### Tuning the density of Cs2Se (P6_3/mmc) by pressure

We want to find the pressure at which Cs2Se (P6_3/mmc) has a density of 4.94 g/cm³, within 0.03 g/cm³. The runs are done with PBE, using VASP. The calculations are limited to a fixed set of settings, namely 0, 0.5, 1 and 2 GPa, and no values in between are available.

Starting at 1 GPa, we find 4.68 g/cm³. The value so far is too low. Since pressure raises the density, the next setting should lie on the side this indicates, and so we take 2 GPa, which gives 4.93 g/cm³. The result is close enough to the target of 4.94 g/cm³, and no further runs are needed.